## Screening crystals that contain niobium for a target density

The goal was to identify which of 13 crystals that contain niobium has a density of 8.31 g/cm³ to within 0.30 g/cm³. For this purpose, the density was calculated with MACE-MPA-0 in MACE 0.3.16, one candidate after another. Each candidate's mean atomic mass was known beforehand and is given in the table below.

```
candidate,structure,mean atomic mass (u)
Hf2NbN3,Immm,81.98
SrNb3C6,R3m,43.84
TaNb3Se8,P2/m,90.95
BaSr3Sc2Nb2O12,P4mm,43.40
Nb5Cu4Si4,I4/m,63.93
TaNb3N4,Pm,64.46
Ca4Nb2O9,P-3m1,32.67
Nb15In,Pm-3m,94.28
TaNb2N3,P-62m,68.13
TiNbSi2,Immm,49.24
BaCaZrNbO6,Amm2,45.75
SrCaNbFeO6,F-43m,37.24
Ta3Nb3C2N4,P-3m1,75.13
```

Since earlier results for crystals that contain niobium show that a higher density is mostly found where the mean atomic mass is higher, the search was directed accordingly.

1. We began with TaNb3Se8, for which the calculation yields 6.78 g/cm³.
2. As the value lies below the target, the search continued with Nb15In, which has a higher mean atomic mass of 94.28 u and gives 8.51 g/cm³.

This candidate is accordingly the crystal in question, which brought the search to an end.